Among 9 crystals that contain magnesium, one with a minimum direct gap of 13.0 eV ± 0.2 eV is to be found. GLLB-SC calculations in GPAW 26.7.0 are made for one candidate at a time. All structures had been relaxed beforehand, with LDA.

Known values of mean atomic mass for all candidates are given in the following table.

| candidate | structure | mean atomic mass (u) |
|---|---|---|
| MgHgSe2 | R3m | 95.7 |
| MgZnSe2 | R3m | 61.9 |
| MgF2 | rutile | 20.8 |
| MgCd3O4 | P3m1 | 53.2 |
| MgZnSe2 | P3m1 | 61.9 |
| MgZnO2 | R-3m | 30.4 |
| Mg2TiGeO6 | R3 | 26.5 |
| MgZnO2 | P4/mmm | 30.4 |
| Mg3Cd4HgS8 | Pm | 61.2 |

Earlier results for crystals that contain magnesium show that those with a higher mean atomic mass mostly have a smaller minimum direct gap. This was used to guide the choice of candidates.

The first candidate is MgZnO2 (R-3m), for which 5.5 eV is obtained.

Since the value is too low, a lower mean atomic mass is looked for. MgF2 (20.8 u) is chosen and gives 13.0 eV.

With this, the sought crystal is found, and no further candidates were calculated.